Here the aim is to find, among 10 crystals of three elements, one with a density of 2.898 g/cm³, within 0.200 g/cm³. The calculations use r2SCAN in the unnamed code and cover one candidate at a time. The table below lists the mean atomic mass of each candidate. These values are already known.

```
candidate	mean atomic mass (u)
BeCuS2 (P-4m2)	34
BaSr5O6 (P-62m)	56
HoRu2Ge2 (I4/mmm)	102
AlBAs2 (R3m)	47
NiPdSn2 (Pmc2_1)	101
ZrCrN2 (P-3m1)	43
LiAlO2 (P6_3/mmc)	16
WMo3N4 (P3m1)	66
Al5B3N8 (Pm)	17
Li2In2Ag (R3m)	70
```

Among crystals of three elements, the mean atomic mass and the density mostly rise together. So a higher mean atomic mass points to a higher density. This guides the next choice. NiPdSn2 is the first candidate. Its density is 9.215 g/cm³. This lies above the target. A crystal with a lower mean atomic mass is tried next: BeCuS2, at 34 u. The result is 3.599 g/cm³. On a straight line through the last two points, the target lies at a mean atomic mass of about 26 u. Al5B3N8, with 17 u, is nearest among those left. Its result is 3.342 g/cm³. Since this is too high, LiAlO2 is chosen next. Its mean atomic mass, 16 u, is lower. It gives 2.822 g/cm³. This is the crystal that was looked for. The search ends here.